Among 8 crystals of three elements, which reaches a maximum zone-centre phonon frequency without LO shift of 600.35 cm⁻¹ to within 20.00 cm⁻¹? Calculations with CP2K at the LDA level, one crystal at a time, decide it. The known mean atomic mass of each candidate:

| candidate | structure | mean atomic mass (u) |
|---|---|---|
| CsKS | half-Heusler | 68.0 |
| TiSnS4 | Imma | 49.1 |
| ScBSe3 | I-4m2 | 58.5 |
| VCo2Si2 | I4/mmm | 45.0 |
| TiMoS4 | Cm | 45.3 |
| HgCdTe2 | P3m1 | 142.1 |
| Ge4Te3Se | C2/m | 94.0 |
| Si6GeSn | R3m | 45.0 |

Earlier results show that, for crystals of three elements, the maximum zone-centre phonon frequency without LO shift is mostly lower when the mean atomic mass is higher. This guides which candidate comes next. Starting with TiMoS4, the maximum zone-centre phonon frequency without LO shift comes out as 412.86 cm⁻¹. Since the value is too low, we pick VCo2Si2 with its lower mean atomic mass (45.0 u) and obtain 597.94 cm⁻¹. The result is within tolerance, so this is the crystal sought, and the search ends after two runs.